For Ga2AsP (P3m1), the task is to tune the pressure until the minimum direct gap is 1.45 eV to within 0.01 eV. The calculations were done with r2SCAN in GPAW 26.7.0. Runs are limited to 0, 1.5, 3 and 4.5 GPa, and no other settings are available.

Starting at 0 GPa, the result is 1.29 eV. That first value was too low, and because it came from the setting at the edge of the range, there's just one direction left to try. 1.5 GPa came next and gave 1.35 eV. A straight line through the last two runs hits the target at about 4.0 GPa. The nearest setting available is 4.5 GPa, which gives 1.45 eV. Good enough, as it's inside the tolerance, and the search ends there.